This work finds, by LAK calculations with VASP 6.6.1, the biaxial strain in the (001) plane for which the band gap of Al2B3N5 (Cm) equals 3.05 eV to within 0.02 eV. Crystal structures were relaxed beforehand with PBE. Runs are available at -4.5, -3, -1.5 and 0 % and at no intermediate values.

Starting from 0 %, the result is 3.37 eV. An initial calculation at the limit of the range gave a value above the target. Only settings in one direction are therefore left, and -3 % follows with 3.23 eV. Still short of the target after a step in the right direction, the search continues at -4.5 %, yielding 3.06 eV. This value is within the tolerance, and the search stops here after three runs.